## MgO (rock salt): search over biaxial strain in the (111) plane for a target lattice thermal conductivity at 300 K

Aim of this series: the biaxial strain in the (111) plane giving MgO (rock salt) a lattice thermal conductivity at 300 K of 47.83 W/(m K) within 1.00 W/(m K), found from runs with PBEsol in VASP 6.6.1. Settings available for the runs: -1, 0, +1 and +2 %. Nothing in between could be run.

Started at 0 %. Result: 55.91 W/(m K).

Too high. With only one point the direction was not known, so a second run followed at -1 %, giving 64.86 W/(m K).

The last two results, joined by a straight line, put the target near +0.9 %. The next run was at +1 %, the closest available, and gave 48.37 W/(m K).

That met the target within the tolerance. The search was closed after three runs.